Lattice parameter a of Al2GaN3 (C222) as a function of pressure

At what pressure is the lattice parameter a of Al2GaN3 (C222) equal to 4.3693 Å, within 0.0030 Å? PET-OMat-S+D3(BJ) calculations in UPET give the answer. The available settings are 0, 2.5, 5 and 7.5 GPa, and no others can be run.

The first run, at 0 GPa, gives 4.4204 Å. The value so far is too high. Since pressure usually shortens the lattice parameters, the next setting is 2.5 GPa. It gives 4.4019 Å. A straight line through the last two runs reaches the target at about 6.9 GPa. The nearest available setting is 7.5 GPa, which gives 4.3679 Å. This meets the target of 4.3693 Å within the tolerance, and the search ends after three runs.